To find a crystal with a density of states near the Fermi level of 0.243 states/eV per atom (tolerance 0.040 states/eV per atom) among 15 crystals that contain tantalum, we calculated candidates individually with r2SCAN in the unnamed plane-wave code.

Values of the mean nearest-neighbour distance from earlier calculations are available for all candidates and are collected in the table below.

| candidate | mean nearest-neighbour distance (Å) |
|---|---|
| TaNbMo2 (Cmmm) | 2.75 |
| TiTaW2 (P4/mmm) | 2.77 |
| ZrTa (P-3m1) | 3.00 |
| TaNbVN3 (P-6) | 2.06 |
| HfTaV2Ge2 (P4mm) | 2.61 |
| ZrTa4C5 (C2/m) | 2.22 |
| TaAl5 (R32) | 2.74 |
| TaAlMoC (P6_3mc) | 2.29 |
| TaSb2 (I4/mcm) | 2.90 |
| ZrTa3Al2C2 (P3m1) | 2.36 |
| TaV2MoSi4 (Pmm2) | 2.54 |
| TiTaV2Ge2 (P4mm) | 2.58 |
| Ta3P2C (R32) | 2.43 |
| HfTaSi (Fmmm) | 2.66 |
| ZrTa3C4 (Pmmm) | 2.24 |

For crystals that contain tantalum, earlier results indicate that the density of states near the Fermi level is mostly higher where the mean nearest-neighbour distance is larger. This served as a guide in the search.

For TaNbMo2, the first candidate, the calculated density of states near the Fermi level is 0.662 states/eV per atom.

With the value above the target, we turned to Ta3P2C, whose mean nearest-neighbour distance is smaller at 2.43 Å, giving 0.634 states/eV per atom.

Being too high, the value calls for a smaller mean nearest-neighbour distance. For ZrTa4C5, with 2.22 Å, the result is 0.266 states/eV per atom.

With this result within the tolerance, the crystal meets the target of 0.243 states/eV per atom, and no further candidates were examined.